Locating a given maximum atomic spin moment among crystals of space group Cmmm that contain nickel

The question considered is which of 13 crystals of space group Cmmm that contain nickel reaches a maximum atomic spin moment of 3.152 μB, with a tolerance of 0.090 μB. The maximum atomic spin moment is computed candidate by candidate, with PBE in FLEUR MaX-R8.1. The geometries used here were obtained from an earlier relaxation with PBEsol.

The density of states near the Fermi level of each candidate is known from earlier calculations and is listed below.

```
candidate	DOS within 0.2 eV of the Fermi level (states/eV per atom)
Co2NiRu3	1.2
FeNiF4	0.6
Fe2NiPt	0.6
Fe2CoNi	1.0
Mn3Co2Ni	0.8
Ni5Pd2Pt	1.5
Ni3Pt	1.5
FeNi3	1.0
Mn2Ni5Pt	1.0
Ni3Pd	1.6
Co2NiPt3	1.1
Fe4Co5Ni	0.9
Mn4Zn5Ni	0.6
```

Among crystals of space group Cmmm that contain nickel, a higher density of states near the Fermi level has mostly gone with a smaller maximum atomic spin moment in earlier results, and the search uses this as a guide.

The search starts with Ni3Pt, which gives 0.789 μB. Since the result is below target, Mn3Co2Ni is chosen for its lower density of states near the Fermi level of 0.8 states/eV per atom. It gives 3.089 μB. This crystal is the one that was sought, and the search ends here.